For AlP (zinc blende), we search for the thickness of a film with (110) faces that gives an ionisation energy of 5.57 eV, within 0.02 eV, using PBE as implemented in SIESTA 5.4.2. We compute this quantity only at 3.9, 7.8, 11.7 and 15.6 Å.

Starting at 11.7 Å, we obtain a value of 5.51 eV.

Being too low, this result needs a second run to indicate the direction. At 7.8 Å, we obtain 5.57 eV. With this value inside the tolerance around the target of 5.57 eV, the search concludes.